We want to find, among 12 crystals that contain oxygen, a crystal with an effective hole mass of 1.196 mₑ, allowing 0.100 mₑ either way. The effective hole mass is calculated one candidate after another with SCAN in VASP 6.6.1. The calculations were done on structures relaxed beforehand with a separate method, r2SCAN. For each candidate, the band gap has been calculated before, and we gather these values in the table below.

```
candidate    structure  band gap (eV)
ZrHfSnPb3O9         Pm          3.102
Sn9Pb3O16         C222          0.412
Ba3SrTa2O9    P6_3/mmc          4.383
CaHf2PbO6        I-42m          3.758
ScHf2TaO8          I-4          4.160
Si6GeSnO16          C2          4.636
K3TaO8           I-42m          3.775
Sb2O5           P2_1/c          0.886
ScZn3InO6          R3m          1.416
YNbO4             P2/c          3.816
ZrHfGe2O6         Amm2          2.777
Y2TaNbO8            P2          4.025
```

Among crystals that contain oxygen, earlier results show that a larger band gap mostly goes with a larger effective hole mass. This trend helps us decide which candidate to try next.

First we calculate K3TaO8 and obtain an effective hole mass of 3.909 mₑ. The value lies above the target, so the next candidate should have a smaller band gap. We take Sn9Pb3O16, with 0.412 eV, and obtain 0.929 mₑ. The straight line through the two latest results meets the target at a band gap of about 0.713 eV. Among the remaining crystals Sb2O5, with 0.886 eV, is closest, and its result is 1.165 mₑ. This is the crystal we were looking for, and it took three runs to find it.